**Setting the density of AlGa4InSb6 (Cm) by adjustment of biaxial strain in the (001) plane**

For AlGa4InSb6 (Cm), the biaxial strain in the (001) plane is varied until the calculated density equals 5.727 g/cm³ within 0.020 g/cm³. All runs use LDA in CP2K. Only the following settings can be evaluated: -3, -1.5, 0, +1.5 and +3 %.

The first run, at 0 %, gives 5.523 g/cm³. With the result too low, the next setting is chosen on the side indicated by physics: stretching a crystal usually lowers its density. The run at -1.5 % returns 5.625 g/cm³. From a straight line through the previous two points, the target should be reached at roughly -3.0 %. The next run, at -3 %, gives 5.731 g/cm³. This meets the target: at -3 %, the value is 5.731 g/cm³. In total, three runs were required.